The question was at which biaxial strain in its plane the mean nearest-neighbour distance of Ge2SeS (single layer) comes to 2.4318 Å, within 0.0006 Å. I answered it by calculations with PBEsol in GPAW 26.7.0. Please keep in mind that the runs are restricted to 0, +1, +2 and +4 %.

I began at +1 %, which gave 2.4403 Å.

The result is too high, but a single run cannot indicate the direction. A second run at +4 % gave 2.4319 Å.

As this is within the tolerance, no further runs were needed. The search took two runs in total.